The band gap of 11 crystals of three elements is calculated one candidate at a time, with HSEsol in the unnamed code, until one reaches 1.57 eV within 0.20 eV. Geometries come from a prior relaxation with PBEsol.

Each candidate is listed with its known mean atomic mass:

```
candidate          mean atomic mass (u)
ZrSi2O6 (C222)                       27
InCuO2 (R-3m)                        53
TiSiO4 (P2)                          23
CdSnO3 (R32)                         56
ZnCdO2 (P3m1)                        52
Cr2CdO4 (spinel)                     40
CaCo2Si2 (I4/mmm)                    43
AlGaO3 (R-3c)                        29
Mg5Zn2O7 (C2/m)                      26
ZrSiC2 (P6_3mc)                      36
ZrTi3O8 (P2)                         30
```

For crystals of three elements, earlier results link a higher mean atomic mass to a smaller band gap in most cases. The choice follows this rule.

For Cr2CdO4, the first candidate, the band gap is 3.58 eV. This is too high, so the next candidate has a higher mean atomic mass: ZnCdO2, with 52 u. It gives 1.38 eV. This is within the tolerance, and the search stops at this crystal after two runs.